Task: find the biaxial strain in the (10-10) plane at which the volume per atom of AlN (wurtzite) reaches 10.447 Å³, within 0.010 Å³. Calculations with PBEsol in Quantum ESPRESSO answer this. The answer must come from runs at -0.5, 0, +0.5 and +1 %, since these are the only settings that can be computed.

Starting at 0 % gives 10.479 Å³. The current value is too high, and stretching a crystal usually gives it more volume. The search therefore moves to -0.5 %. The result there is 10.408 Å³. Look at -0.5 % and 0 %. No other setting lies between them. The target of 10.447 Å³ falls between their results. But both results miss the tolerance. So the search ends with 0 % as the closest, at 10.479 Å³. Drawing a straight line between the two results gives about -0.23 %.